Among 9 crystals of space group P-6m2 that contain tin, a crystal is sought whose density of states near the Fermi level is 0.545 states/eV per atom, within 0.010 states/eV per atom. Each candidate is calculated in turn with PBEsol, using CP2K 2026.2.

The table below lists the volume per atom for each candidate, taken from earlier calculations.

```
candidate,volume per atom (Å³)
Pt4GeSn,16.388
V6GeSn,14.420
InAu2Sn,22.498
Ni4GeSn,12.811
Ba2Sn2Te3Se3,32.740
SrAlSn,29.403
AgAu2Sn,21.634
Fe3W3Sn2,15.945
Au2PdSn,20.694
```

Previous calculations on crystals of space group P-6m2 that contain tin show a tendency for the density of states near the Fermi level to be lower when the volume per atom is larger, and this informs the selection.

The search begins with InAu2Sn. Its density of states near the Fermi level is calculated as 0.325 states/eV per atom.

This is too low, so a crystal with a smaller volume per atom is taken next: Pt4GeSn, whose volume per atom is 16.388 Å³. It gives 0.543 states/eV per atom.

This lies within the tolerance of the target, and the crystal is the one looked for. The search ends after two runs.